Candidates: 10 crystals that contain tin. Target minimum direct gap 1.361 eV ± 0.040 eV. One calculation per candidate, LAK, VASP 6.6.1. Geometry from a prior relaxation with rVV10. Mean atomic mass is available for every candidate:

```
candidate,mean atomic mass (u)
MgCd3Sn2O6 (P4mm),57.9
CdSnO2 (Cmc2_1),65.8
SrSnO2 (Cmc2_1),59.6
BaSnO2 (Cmc2_1),72.0
SnS (Pnma),75.4
Ge4Sn4Te9S3 (P1),100.5
Si4Sn4Te9S3 (P1),91.6
GeSnO2 (Cmc2_1),55.8
SnSb2Te4 (R-3m),124.7
SnSe (Pnma),98.8
```

The choice of candidates relies on earlier results for crystals that contain tin, in which a higher mean atomic mass has mostly come with a smaller minimum direct gap.

BaSnO2 first. Result 1.745 eV.

Above target. The next candidate, Si4Sn4Te9S3, has a higher mean atomic mass of 91.6 u and returns 1.365 eV.

That meets the target of 1.361 eV, so this crystal is the one looked for. Stopped after two runs.